Question: at which biaxial strain in the (001) plane does FeHO2 (Pnma) reach a density of 4.158 g/cm³, to within 0.006 g/cm³? The answer comes from CHGNet 0.3.0 calculations run in the chgnet package. Keep in mind that results exist only at -0.75, 0, +0.75 and +1.5 %.

The search begins at +0.75 %, with a result of 4.085 g/cm³. The value so far is too low. Since stretching a crystal usually lowers its density, the next setting to try is 0 %, which gives 4.124 g/cm³.

The last two points, joined by a straight line, hit the target at about -0.65 %. At -0.75 %, the nearest setting on offer, the result is 4.162 g/cm³. This is close enough to the target of 4.158 g/cm³, and the search ends after three runs.